To find which of 12 crystals that contain lutetium reaches a band gap of 3.426 eV within 0.200 eV, the candidates are calculated one after another with GPAW at the WC level. Before these calculations, all structures were relaxed using r2SCAN. The mean atomic mass of every candidate is already known and is listed in the following table.

```
candidate          mean atomic mass (u)
LuGaO3 (P6_3cm)                      59
LuYSi2O7 (C2)                        39
LuZnCuAs2 (P3m1)                     91
LuYAl2O6 (P-3m1)                     41
LuScSi2O7 (C2)                       35
LuGaIn2O6 (P-6m2)                    57
LuAu (CsCl type)                    186
LuY (WC type)                       132
Lu2SnTe (I-42d)                     149
LuVO4 (I4_1/amd)                     48
LuCu5 (P6/mmm)                       82
LuY (P-6m2)                         132
```

The choice of candidates was guided by earlier results for crystals that contain lutetium, in which a higher mean atomic mass is mostly accompanied by a smaller band gap. The search starts with LuGaIn2O6, for which the calculation gives 1.471 eV. Because the last value is too low, LuScSi2O7 is chosen next for its lower mean atomic mass of 35 u, yielding 4.628 eV. Drawing a straight line through the two most recent results places the target at a mean atomic mass of roughly 43 u, which leads to LuYAl2O6 (41 u) and a result of 3.486 eV. As this result meets the target within the tolerance, this crystal is the one being looked for, and the search was complete after three runs.